# The density of crystals that contain oxygen: a search for a given value

Which of 14 crystals that contain oxygen has a density of 7.024 g/cm³, within 0.200 g/cm³, is examined here with PET-OMAD-S in UPET, the density being calculated for one candidate at a time. The table below lists the known mean atomic mass of each candidate.

| candidate | structure | mean atomic mass (u) |
|---|---|---|
| ZnCdSn2O6 | R3 | 51 |
| WSi3O8 | C2 | 33 |
| Mg2SiO4 | spinel | 20 |
| ZrSi3O8 | Cmmm | 25 |
| VO | rock salt | 33 |
| LaCuSO | P4/nmm | 63 |
| HfSi2O6 | C222 | 37 |
| KCuH2O2 | C2 | 23 |
| NaNbO3 | R3c | 33 |
| CrReO6 | P4/mmm | 42 |
| ScAgO2 | P6_3/mmc | 46 |
| CaMoO4 | I4_1/a | 33 |
| ZrSiO4 | Pmma | 31 |
| ZrSn3O8 | R-3 | 48 |

Among crystals that contain oxygen, a higher mean atomic mass has been found in earlier results to go mostly with a higher density, and the selection was guided accordingly.

A value of 4.542 g/cm³ is found for the first candidate, NaNbO3. To raise the result, a crystal with a higher mean atomic mass is selected: ZrSn3O8 (48 u). Its calculation yields 7.067 g/cm³. This crystal meets the target within the tolerance and is thus the one being looked for.